### Screening crystals of space group Pmn2_1 for a target density

Among 14 crystals of space group Pmn2_1, I'm looking for one whose density comes to 7.59 g/cm³, within 0.20 g/cm³. Method: PBEsol in VASP 6.6.1, one candidate per run.

Known mean atomic mass for all candidates:

| candidate | mean atomic mass (u) |
|---|---|
| Cd2SeS | 84 |
| Li2MnAlO4 | 20 |
| InNi2Sb | 88 |
| Zr2SiPb | 104 |
| InPd2As | 101 |
| TaIr2MoSi2 | 120 |
| CdSeO4 | 43 |
| ScTaGa2 | 91 |
| VFeAs2 | 64 |
| FePCl | 41 |
| ZrRuSi2 | 62 |
| Sb2SeSI2 | 101 |
| HfTiSi2 | 71 |
| TiAl2Ni | 40 |

The choice leans on earlier results for crystals of space group Pmn2_1, where a higher mean atomic mass has mostly meant a higher density.

Li2MnAlO4 goes first and comes out at 3.25 g/cm³. Too low. Going to a higher mean atomic mass, I picked VFeAs2 (64 u), which gives 7.51 g/cm³. Done. VFeAs2 comes out at 7.51 g/cm³, within range of 7.59 g/cm³. That took two runs.